# Tuning WMo3C4 (P6_3/mmc) to a chosen mean nearest-neighbour distance by varying the biaxial strain in the (0001) plane

Using VASP 6.6.1 with PBEsol, we search for the biaxial strain in the (0001) plane at which WMo3C4 (P6_3/mmc) has a mean nearest-neighbour distance of 2.1821 Å, to within 0.0020 Å. Runs can be done at -2.4, -1.2, 0, +1.2 and +2.4 %, but not at any setting in between or beyond.

Our starting point is -2.4 %, which gives 2.1746 Å. The value we have is too low, and we know that stretching a crystal usually moves its atoms apart. That points us to 0 %. This run gives 2.1918 Å.

A linear estimate from the last two runs points to about -1.4 %. We use -1.2 %, the nearest setting we can run, and obtain 2.1832 Å. That falls close enough to 2.1821 Å, and the search is done.

Here is the full list of runs, kept in the order in which we made them.

| strain (%) | mean nearest-neighbour distance (Å) |
|---|---|
| -2.4 | 2.1746 |
| 0 | 2.1918 |
| -1.2 | 2.1832 |